At which strain along [100] under uniaxial stress does the minimum direct gap of Al2SiO5 (P-1) come to 5.80 eV, to within 0.01 eV? We answer this question with WC calculations in SIESTA. The structures on which these results rest had been relaxed with r2SCAN beforehand. The admissible settings for a run are -2.4, -1.6, -0.8 and 0 %. No other values can be treated.

At 0 %, the initial run gives 5.78 eV. The first run was placed at one end of the range of settings, and its result came out too low. Only settings on one side are left to try, so the search moves to -1.6 %, which gives 5.87 eV. The target lies between the results at -1.6 % and 0 %. We therefore try -0.8 %, which lies between them, and obtain 5.83 eV. The search ends without a suitable setting. The results for -0.8 % and 0 %, which are adjacent settings, lie on either side of 5.80 eV, yet neither is within the tolerance. Of the two, 0 % comes closest, giving 5.78 eV. Interpolating linearly between them, one would reach the target at about -0.32 %.